## Crystals that contain tin: picking a crystal with the desired Young's modulus

Among 10 crystals that contain tin, I looked for one with a Young's modulus of 211.90 GPa to within 9.00 GPa, running SevenNet-l3i5+D3(BJ) in SevenNet on one candidate after the other.

The volume per atom of each candidate is already known from earlier calculations:

```
candidate   structure  volume per atom (Å³)
GeSnBi4Te8         Cm                32.328
Si3Sn3N8         Imm2                10.879
MgSn3O4          Pmm2                17.475
Si2SnO6            C2                13.905
Mg2GeSnO6          Cc                12.888
SiGe2Sn3N8         Cm                11.462
CsRbSnF6        P-3m1                18.595
Si2GeSnO8        Cmm2                 9.318
ZnSnO3            R3m                12.098
Mg2GeSnO6          R3                10.519
```

Among crystals that contain tin, a larger volume per atom has mostly gone with a lower Young's modulus in earlier results, so the next candidate is chosen accordingly. For MgSn3O4, the first candidate, the result is 51.26 GPa. To bring the value up, the next candidate has a smaller volume per atom: Si2GeSnO8 (9.318 Å³). The result is 347.91 GPa. Drawing a straight line through the last two results gives a volume per atom of roughly 13.058 Å³. The closest remaining match is Mg2GeSnO6 (Cc) at 12.888 Å³, with a result of 96.85 GPa. Linearly, the last two results point to a volume per atom near 11.252 Å³. The next candidate is SiGe2Sn3N8, whose volume per atom of 11.462 Å³ is nearest, and it gives 264.15 GPa. A straight line through the last two results puts the target at a volume per atom of about 11.907 Å³. Of the remaining candidates, ZnSnO3 comes closest with 12.098 Å³, and it gives 97.72 GPa. The closest we got was 264.15 GPa for SiGe2Sn3N8. Based on the computed values and the rule the search followed, the volume per atom we are looking for should lie between 11.462 Å³ and 12.098 Å³. There is no untried candidate in that range, so the search stops here.